The aim is to find the biaxial strain in the (10-10) plane at which CuAuSn2 (P-3m1) has a volume per atom of 20.56 Å³, to within 0.04 Å³. Calculations were performed with revPBE+D3(BJ) using CP2K 2026.2. Results exist for the settings -1.5, 0, +1.5 and +3 % only. Intermediate settings were not computed.

The run at 0 %, the first of the series, gives 20.34 Å³. As stretching a crystal usually gives it more volume, and the value obtained so far was too low, the search continued with +3 %. The result was 20.86 Å³. From the last two points, a linear estimate puts the target at roughly +1.3 %. The nearest setting is +1.5 %, where the result is 20.58 Å³. The result is close enough to 20.56 Å³, so no further runs are needed. The search took three runs.